For MgCdS2 (P3m1), the electron affinity is to be brought to 3.880 eV, within 0.010 eV, by varying the thickness of a film with (11-20) faces. Calculations with PBE+D3 in VASP 6.6.1 supply the values. All structures had been relaxed with r2SCAN before these calculations. The accessible settings are limited to 6.1, 8.1, 10.2 and 12.2 Å.

A first calculation at 6.1 Å yields 3.584 eV. A value too low at the extreme setting leaves settings on one side only. Of these, 10.2 Å comes next. Its result is 3.795 eV. The value moved toward the target without reaching it, so the search continues to 12.2 Å. There the result is 3.879 eV. The target was 3.880 eV. This result is within the tolerance, so no further run is needed.